The question is which of 14 crystals of space group P3m1 has a minimum direct gap of 0.52 eV, within 0.06 eV. The minimum direct gap is calculated for one candidate at a time with r2SCAN+D3(BJ) in VASP 6.6.1. The crystal structures were relaxed beforehand with PBE+D3(BJ).

The table below gives the mean atomic mass of each candidate, which is already available.

| candidate | mean atomic mass (u) |
|---|---|
| MgZnAsCl | 50.01 |
| Zn2PI | 72.16 |
| In4TeSeS2 | 91.25 |
| SiPbP2 | 74.31 |
| Ga2TeSe | 86.50 |
| AlBN2 | 16.45 |
| Ga3InTe2Se2 | 92.14 |
| Zn2AsI | 83.15 |
| GaInS2 | 62.17 |
| ZnPbSeS | 95.90 |
| Ga4In4Se5S3 | 76.83 |
| In4TeSe2S | 97.11 |
| Al4Te2SeS | 59.27 |
| Al2Ga5InS8 | 48.37 |

Among crystals of space group P3m1, earlier results indicate that a higher mean atomic mass usually goes with a smaller minimum direct gap. That trend is used to guide the search.

SiPbP2 was calculated first and gives a minimum direct gap of 1.10 eV.

Being too high, this calls for a candidate with a mean atomic mass that is higher. ZnPbSeS, at 95.90 u, gives 0.51 eV.

This is the one we were after, which ends the search after two runs.